We look among 9 crystals of 5 elements for one with a Young's modulus of 113.6 GPa, to within 10.0 GPa. Each candidate is calculated separately with SevenNet-l3i5 in SevenNet 0.13.0.

The table below lists the volume per atom of each candidate, taken from earlier calculations.

```
candidate,volume per atom (Å³)
ZrHfTi2VN5 (Imm2),10.49
LaScTiAlO6 (R3),11.66
AlGa2In2As4P (Cm),25.26
SrZrHfPbO6 (Pm),14.74
MgZn2CdSn2O8 (C2/m),12.58
CrFeCoMo3B4 (Pm),10.12
NaLiTaNbO6 (C2),13.48
Al2GaInCu4O8 (C2/m),11.46
Ga5SbAsPN2 (Cm),18.40
```

For crystals of 5 elements, previous results indicate that the Young's modulus mostly falls as the volume per atom rises: a larger volume per atom tends to mean a lower Young's modulus. The choice of candidate follows this trend.

We start with Ga5SbAsPN2. It gives 57.7 GPa. To bring the value up toward the target, we try a smaller volume per atom. NaLiTaNbO6, at 13.48 Å³, gives 57.8 GPa. That is below the target, so the next candidate should have a smaller volume per atom: ZrHfTi2VN5, whose volume per atom is 10.49 Å³. It gives 296.4 GPa. The last two results, joined by a straight line, indicate a volume per atom of about 12.78 Å³. The next candidate is therefore MgZn2CdSn2O8, whose volume per atom of 12.58 Å³ is closest, and the calculation gives 115.6 GPa. This is close enough to the target, and the search among the candidates ends here after four runs.